At which biaxial strain in the (0001) plane does the minimum direct gap of GaInSeS (R3m) come to 1.78 eV, within 0.04 eV? To answer this, HSE06@PBE calculations are run in GPAW 26.7.0 at several settings. The calculations start from structures that were relaxed earlier with PBE+D3(BJ). Only the settings -1.6, -0.8, 0, +0.8 and +1.6 % can be computed.

At +1.6 %, the first calculation gives 0.90 eV.

With the first run at the edge of the available settings already too low, the search can only continue in one direction. It proceeds to +0.8 %, where the result is 1.12 eV.

A linear estimate from the last two results places the target near -1.60 %. The next run is therefore at -1.6 %, the closest setting available, and it gives 1.76 eV.

This value matches 1.78 eV within the tolerance, which ends the search.